### Tuning the transverse strain of BeTe (zinc blende) by strain along [111] under uniaxial stress

The question is which strain along [111] under uniaxial stress brings the transverse strain of BeTe (zinc blende) to −0.35 %, within 0.03 %. Each run uses PBEsol in Quantum ESPRESSO. The search is limited to runs at -2, -1, +1 and +2 %.

The first run, at +1 %, gives −0.17 %. Because a crystal that is stretched in one direction usually shrinks across it, a value that is too high points to +2 %. That setting gives −0.33 %. This is within tolerance of the target, −0.35 %, and the search ends after two runs.